Question: which share of Ba replaced by Sr brings the band gap of BaO (NiAs type) to 3.686 eV, within 0.030 eV? Method: mBEEF in VASP. Runs are available only at 0, 33.3, 66.7, 83.3 and 100 %.

The first run, at 33.3 %, gives 3.284 eV. The result is too low. With only one point, the direction is unknown. A second run at 0 % gives 3.128 eV. The last step went the wrong way. The next run is at 66.7 %, on the other side. It gives 3.412 eV.

Not far enough yet. The next setting is 100 %, further in the same direction. It gives 3.750 eV. One result at 66.7 % and one at 100 % lie on either side of the target. The next run is at 83.3 %, in between. It gives 3.575 eV. The search ends without a match. The target of 3.686 eV falls between the results for the neighbouring settings 83.3 % and 100 %. Neither result is within the tolerance. The best is 100 %, with 3.750 eV. A straight line between them would reach the target at about 94 %.